Here is the question. Which of these 15 crystals that contain magnesium has a band gap of 1.471 eV, within 0.100 eV? We calculate the band gap one candidate at a time, with PBEsol in Quantum ESPRESSO.

We start from what earlier calculations give us. That is the mean nearest-neighbour distance of every candidate, listed below.

| candidate | structure | mean nearest-neighbour distance (Å) |
|---|---|---|
| MgCdGe2O6 | R3 | 1.93 |
| MgHfAl4N6 | Cm | 1.91 |
| MgCdS2 | R3m | 2.47 |
| Mg4CdS5 | R3m | 2.45 |
| Mg4SiGe | P4/mmm | 2.74 |
| CaMg9Co2 | P6/mmm | 2.72 |
| Mg2CdO3 | R3 | 2.00 |
| MgCuN | half-Heusler | 2.20 |
| Mg2VFeO6 | P4/mmm | 1.96 |
| MgGeSnS3 | P3m1 | 2.68 |
| BaMg2As2 | P-3m1 | 2.82 |
| MgAlGa3CdO8 | R3m | 1.97 |
| Mg2ZnCd5O8 | Cm | 2.04 |
| MgHfN2 | R-3m | 2.22 |
| MgHg3Te4 | P-43m | 2.81 |

Earlier results give us a hint for crystals that contain magnesium. Those with a larger mean nearest-neighbour distance mostly have a smaller band gap. We let this guide the choice. We start with Mg4SiGe. The result is 0.000 eV. The result is too low, so the next mean nearest-neighbour distance should be smaller. MgHfN2 has 2.22 Å. It gives 1.220 eV. Draw a straight line through the last two results. It puts the target at a mean nearest-neighbour distance of about 2.11 Å. Of the crystals left, Mg2ZnCd5O8 comes nearest, at 2.04 Å. It gives 0.428 eV. That is a step back. Mg2ZnCd5O8 moved away from the target, against the trend. So the mean nearest-neighbour distance alone does not decide it. We fell short. So we pick MgHfAl4N6, which has a smaller mean nearest-neighbour distance of 1.91 Å. The result is 3.603 eV. Use the last two results for a linear estimate. It gives a mean nearest-neighbour distance near 2.00 Å. The best match left is Mg2CdO3, at 2.00 Å, which gives 1.519 eV. That result falls inside the tolerance. The search ends here with this crystal, after five runs.